## Tuning the strain normal to the plane of TaWMo2 (P2/m) by biaxial strain in the (001) plane

Here we look for the biaxial strain in the (001) plane at which the strain normal to the plane of TaWMo2 (P2/m) equals 1.977 %, within 0.200 %, based on PBE calculations in VASP 6.6.1. Runs are available only at the following settings: -2, -1, +1 and +2 %.

The search starts at +2 %, which gives -1.714 %. The value so far is too low. Since a crystal that is stretched in a plane usually gets thinner across it, the next setting to try is +1 %, and it gives -0.878 %. Drawing a straight line through the last two results puts the target near -2.4 %. The closest setting on offer is -2 %, and it gives 1.995 %. This is close enough to 1.977 %, so no further runs are needed.